### A screen of crystals of space group P4/nmm by volume per atom

Which of 10 crystals of space group P4/nmm has a volume per atom of 15.78 Å³, within 0.30 Å³? This is answered by calculating the volume per atom of one candidate at a time, with SevenNet-l3i5 in SevenNet. The table below lists the mean atomic mass of each candidate, which was known before the search began.

```
candidate   mean atomic mass (u)
LiAl2Hg2                   92.42
SrAu2As2                  126.28
ZrRuN                      68.77
MgGaN                      36.01
LiAl2Cu2                   37.60
CaGaC                      40.60
YZnAsO                     61.30
AgPbOF                     87.52
ZrTiN                      51.03
Sc2TaNbRu4                 96.01
```

The choice of candidates is guided by earlier results for crystals of space group P4/nmm. In these, a higher mean atomic mass has mostly come with a larger volume per atom. ZrRuN is calculated first, with a result of 14.48 Å³. To bring the result up, the search picks a crystal with a higher mean atomic mass: AgPbOF (87.52 u). It gives 15.98 Å³. This crystal meets the target of 15.78 Å³, which ends the search.